## A search among films that contain nickel for a target work function

Which of 10 films that contain nickel has a work function of 4.797 eV, within a tolerance of 0.040 eV? To answer this, the work function of individual candidates is calculated in turn with r2SCAN+rVV10 in the unnamed plane-wave code. For each candidate, the mean nearest-neighbour distance has been determined in previous calculations, as summarised in the table below.

| candidate | crystal structure | film | mean nearest-neighbour distance (Å) |
|---|---|---|---|
| NiPdSi2(100) | Pmn2_1 | 10.1 Å | 2.29 |
| NiRuSi4(101) | P4/mmm | 6.4 Å | 2.30 |
| LiNiSO(11-20) | P3m1 | 4.5 Å | 1.97 |
| NiSb2(010) | Pnnm | 9.4 Å | 2.49 |
| La2Ni2Sn(100) | P4/mbm | 7.5 Å | 2.58 |
| HfNiGe(110) | half-Heusler | 10.2 Å | 2.45 |
| Ti2CoNi2Si4(11-20) | P3m1 | 3.8 Å | 2.26 |
| Co2NiSi6(11-20) | P-3m1 | 5.6 Å | 2.28 |
| NiPtSi2(010) | Pmc2_1 | 17.4 Å | 2.31 |
| Ni2PtIrSi4(010) | – | 12 Å, Pt at the surface | 2.32 |

As earlier results for films that contain nickel show, those with a larger mean nearest-neighbour distance mostly have a smaller work function, and this relationship informs the order in which candidates are examined.

1. The search begins with NiRuSi4(101), for which the calculation gives 5.173 eV.
2. To lower the result, a candidate with a larger mean nearest-neighbour distance is selected, namely Ni2PtIrSi4(010) (2.32 Å). It yields 4.725 eV.
3. The result is below the target, which points to a crystal with a smaller mean nearest-neighbour distance. For NiPtSi2(010), with a mean nearest-neighbour distance of 2.31 Å, the value obtained is 4.771 eV.

With this result, the crystal sought has been found, the target of 4.797 eV having been met after three runs.